Exercise: which of 12 crystals with the Heusler structure has a bulk modulus of 91 GPa, within 8 GPa? The bulk modulus is calculated with PBEsol in GPAW, one candidate at a time. Earlier calculations give the volume per atom of each candidate. They are listed below.

| candidate | volume per atom (Å³) |
|---|---|
| Mg2AgAu | 17.39 |
| HfRu2Sn | 16.16 |
| TiNi2Sn | 13.74 |
| Lu2MgAl | 22.38 |
| Li2AgGe | 14.76 |
| ZrNi2Sn | 15.06 |
| LiPd2Sb | 15.49 |
| CaCdAu2 | 20.34 |
| Cs2BrCl | 36.04 |
| MnCo2Ge | 11.38 |
| MgGaNi2 | 12.52 |
| KNa2As | 24.60 |

To choose, we look at earlier results for crystals with the Heusler structure. There, a lower bulk modulus mostly goes with a larger volume per atom.

1. The search begins with HfRu2Sn, which gives 221 GPa.
2. The value is above the target. The next candidate should have a larger volume per atom. We take KNa2As, whose volume per atom is 24.60 Å³. The result is 23 GPa.
3. By a linear estimate, the target needs a volume per atom of about 21.70 Å³. The nearest crystal left is Lu2MgAl, with 22.38 Å³. Its value is 63 GPa.
4. Draw a straight line through the last two points. It meets the target near a volume per atom of 20.83 Å³. The closest remaining candidate is CaCdAu2 (20.34 Å³). The result is 79 GPa.
5. A linear estimate from the last two results gives a volume per atom of about 18.81 Å³. Among the crystals left, Mg2AgAu is nearest, at 17.39 Å³. There we get 85 GPa.

This crystal meets the target of 91 GPa. We stop after five runs.